### Finding the biaxial strain in the (001) plane at which Li2PdH4 (I4/mmm) reaches a target density

To find the biaxial strain in the (001) plane that brings the density of Li2PdH4 (I4/mmm) to 3.09 g/cm³ (tolerance 0.02 g/cm³), we ran a series of MACE-MPA-0 calculations in MACE. Only the settings -3, -1.5, 0, +1.5 and +3 % are accessible in the present set of runs.

At −3 %, the initial calculation yields 3.16 g/cm³. At this stage the result was too high. It is known that stretching a crystal usually lowers its density, so −1.5 % was chosen next, giving 3.08 g/cm³.

The result agrees with the target of 3.09 g/cm³ within the tolerance, so the search stopped here. A value of exactly 3.09 g/cm³ corresponds, by interpolation, to roughly −1.69 %.